Search among 10 crystals that contain silver for a median optical transition energy of 6.243 eV within 0.100 eV, calculating one candidate at a time with HSE06 in VASP.

Earlier calculations give the minimum direct gap of each candidate:

```
candidate    structure  minimum direct gap (eV)
CaAg2S2          P-3m1                      1.9
VAgO3              R-3                      2.9
ScAg2SbS4         P2/m                      1.6
InAgSe2          I-42d                      1.0
CuAgHgSiSe4        I-4                      0.9
AgNbO3            P4mm                      3.2
ScAg2AsS4         P2/m                      1.5
ScInAg2S4         P2/m                      2.6
ScAg2BiS4         P2/m                      2.2
MgCuAgSiSe4        I-4                      1.9
```

For crystals that contain silver, earlier results link a larger minimum direct gap mostly to a higher median optical transition energy, which guides the next choice.

1. Beginning with InAgSe2, the result is 5.459 eV.
2. The result is too low, so ScAg2AsS4 follows, its minimum direct gap larger at 1.5 eV. Result 4.009 eV.
3. ScAg2AsS4 moved away from the target, against the rule of thumb, so minimum direct gap is not all that counts. The search continues. To bring the value up, the search turns to VAgO3, which has a larger minimum direct gap of 2.9 eV. Its result is 6.470 eV.
4. The last two results, joined by a straight line, reach the target at a minimum direct gap of approximately 2.8 eV. The next candidate is therefore ScInAg2S4 (2.6 eV), giving 6.243 eV.

This crystal meets the target of 6.243 eV within tolerance. Search ends.